## La4LuSc3Si4 (C2/m): which strain along [001] under uniaxial stress gave the volume per atom we were after

We wanted to find the strain along [001] under uniaxial stress at which La4LuSc3Si4 (C2/m) had a volume per atom of 24.82 Å³, give or take 0.01 Å³. For that we ran PET-OMAD-S in UPET 0.3.1. Only the settings -0.5, 0, +0.5 and +1 % are admissible for the calculations.

Our first try was at 0 %, which came out at 24.64 Å³. At this point the value was too low. We knew that stretching a crystal usually gives it more volume, so we moved to +0.5 %, which gave 24.73 Å³. A straight line through the last two runs reached the target at about +1.00 %. The nearest setting available was +1 %, and it gave 24.82 Å³. This was close enough to 24.82 Å³, so no further runs were needed.